The question for AlGaIn2S6 (P-6m2) is at which pressure its mean nearest-neighbour distance reaches 2.4233 Å, within 0.0010 Å. We are answering it with PET-OMat-S+D3(BJ) calculations in UPET. We can carry out the calculations at 0, 0.5, 1, 1.5 and 2 GPa, and at no other settings.

At 0 GPa, the starting point, the result is 2.4339 Å.

Our current value is too high, and pressure usually brings the atoms closer together. That tells us which side to search, so the next setting was 1 GPa, giving 2.4235 Å. That is within the tolerance, so the search ends here after two runs.